## Dependence of the lattice parameter a of Ga3Au (Pm-3n) on pressure

The question is at which pressure the lattice parameter a of Ga3Au (Pm-3n) reaches 5.3030 Å, within 0.0090 Å. Calculations with SevenNet-l3i5 in SevenNet answer it. Calculations are available only at 0, 2.5, 5 and 10 GPa, so the answer must be chosen from these settings.

In the first run, at 5 GPa, the value obtained is 5.2029 Å.

The value so far is too low. Since pressure usually shortens the lattice parameters, the next run uses 2.5 GPa, which gives 5.2500 Å.

A linear estimate places the target at about −0.3 GPa. At 0 GPa, the nearest available setting, the result is 5.3043 Å.

With this result inside the tolerance, the search stops.